Crystals of space group P3m1: selecting by minimum direct gap

Which of these 9 crystals of space group P3m1 has a minimum direct gap of 1.5 eV, within 0.1 eV? Each candidate is calculated in turn, with HSE06 in VASP. The atomic positions and cells were relaxed with PBEsol before this step.

Known beforehand: the mean atomic mass of every candidate.

| candidate | mean atomic mass (u) |
|---|---|
| Ga2InAs3 | 79.84 |
| Au2BrCl | 127.32 |
| MgZn3O4 | 35.56 |
| Mg4Te2SeS | 57.93 |
| Zn3CdS4 | 54.60 |
| Ge2SnTe3 | 107.80 |
| Ga2InN3 | 49.38 |
| Si7Ge | 33.65 |
| Ga2InP3 | 57.86 |

In crystals of space group P3m1, the minimum direct gap is mostly smaller where the mean atomic mass is higher. Earlier results show this, and we use it to choose.

First candidate: MgZn3O4, giving 2.9 eV. The result is above the target. So the next pick is Ge2SnTe3, with a higher mean atomic mass of 107.80 u. It gives 0.6 eV. By a linear estimate the target lies at a mean atomic mass near 79.53 u. Among those left, Ga2InAs3 is closest (79.84 u). Its result: 0.7 eV. Too low. Next comes a crystal with a lower mean atomic mass, Ga2InN3 (49.38 u). Result: 1.6 eV. This crystal matches the target 1.5 eV. The search stops after four runs.